I look for the biaxial strain in the (0001) plane at which the volume per atom of ZnCdO2 (P3m1) comes to 13.77 Å³, within 0.03 Å³, using PBEsol in VASP. My calculations cover -2.4, -1.2, 0, +1.2 and +2.4 % and nothing else.

Starting at 0 %, I get 13.94 Å³. The last result was too high. Since stretching a crystal usually gives it more volume, the target lies toward -2.4 %, and that run gave 13.58 Å³.

A linear estimate gives about -1.1 %. The nearest setting to that is -1.2 %, where the result is 13.76 Å³. With this, the search is done. The result is within the tolerance, and it took three runs.